Which of the crystals that contain gallium reaches the wanted minimum direct gap?

We search 10 crystals that contain gallium for one with a minimum direct gap of 1.01 eV, within 0.08 eV, and calculate each candidate in turn with HSE06 in VASP. We relax the crystal structures with PBEsol before these calculations. The following table gives the mean atomic mass, known in advance, for each candidate.

```
candidate            mean atomic mass (u)
GaIn3P4 (Pmm2)                         67
Sc2GaIn3N6 (Cm)                        49
Y7GaN8 (P-6m2)                         50
NbGaO4 (Cmmm)                          38
Cs2LiGaCl6 (P4/mmm)                    56
ScGa2InN4 (P-42m)                      44
AlGa2P3 (I-4m2)                        43
AlGaIn4P6 (Cm)                         62
VGaC2 (P6_3mc)                         36
Ga3SbAsP (P3m1)                        73
```

Earlier results for crystals that contain gallium suggest a rule of thumb. If the mean atomic mass is higher, the minimum direct gap is mostly smaller, and this steers the search.

1. The first candidate is Sc2GaIn3N6, and its minimum direct gap comes out as 2.58 eV.
2. We need a lower result, so we take Ga3SbAsP, with a higher mean atomic mass of 73 u. The calculation gives 0.45 eV.
3. Fitting a straight line to the last two results gives about 67 u for the mean atomic mass. The closest candidate left is GaIn3P4 (67 u), which yields 1.70 eV.

After three runs, no remaining candidate has a mean atomic mass between 67 u and 73 u, which is where the results and the search rule put the wanted crystal. The closest result comes from Ga3SbAsP, with 0.45 eV.